Which of these 12 films with (11-20) faces that contain tellurium reaches an ionisation energy of 4.81 eV, to within 0.05 eV? Candidates were calculated one by one, HSE06 in VASP 6.6.1. The structures had been relaxed with r2SCAN beforehand. The table lists the band gap for each candidate, from previous calculations.

| candidate | crystal structure | film | band gap (eV) |
|---|---|---|---|
| ZnCd4Te4Se(11-20) | R3m | 8.9 Å | 2.2 |
| PbTe(11-20) | NiAs type | 9.0 Å | 1.1 |
| SnPb4Te5(11-20) | R-3m | 9.1 Å | 1.2 |
| Sn3Te2Se(11-20) | P-3m1 | 4.4 Å | 1.5 |
| CdHgTeS(11-20) | P3m1 | 6.6 Å | 2.2 |
| ZnHgTeSe(11-20) | P3m1 | 8.5 Å | 1.9 |
| GaHgSbTe(11-20) | R3m | 11.1 Å | 1.2 |
| Cd4Te2SeS(11-20) | R3m | 4.4 Å | 2.8 |
| HgCdTe2(11-20) | R3m | 9.4 Å | 1.6 |
| Mg2TeSe(11-20) | – | 8 Å, Te at the surface | 3.6 |
| Zn2TeSe(11-20) | R3m | 4.1 Å | 3.3 |
| Zn4HgTe5(11-20) | R3m | 8.7 Å | 2.2 |

Previous results for films with (11-20) faces that contain tellurium say that a larger band gap mostly means a higher ionisation energy, at least within this group. The search relies on that.

1. Starting with ZnCd4Te4Se(11-20), the ionisation energy comes out as 5.87 eV.
2. The result is too high. PbTe(11-20), whose band gap is 1.1 eV and so smaller, gives 4.80 eV.

This crystal meets the target within the tolerance. Total: two runs.